This study seeks the pressure that brings the minimum direct gap of Ca2ClF3 (R3m) to 5.73 eV, within 0.02 eV, by means of PBEsol calculations with VASP 6.6.1. The crystal structures entering these calculations had been optimized with PBE. In the present work, only the settings 0, 2, 4 and 6 GPa were accessible to calculation.

At 6 GPa, the first result is 6.21 eV. A result that is too high at the outermost setting leaves only one direction open. The subsequent run therefore used 4 GPa, for which the value was 6.08 eV.

A linear estimate from the last two runs gives about −1.4 GPa. The nearest setting that can be used is 0 GPa, yielding 5.74 eV. The value thus meets the target of 5.73 eV within the stated tolerance, and the search ends here after three runs.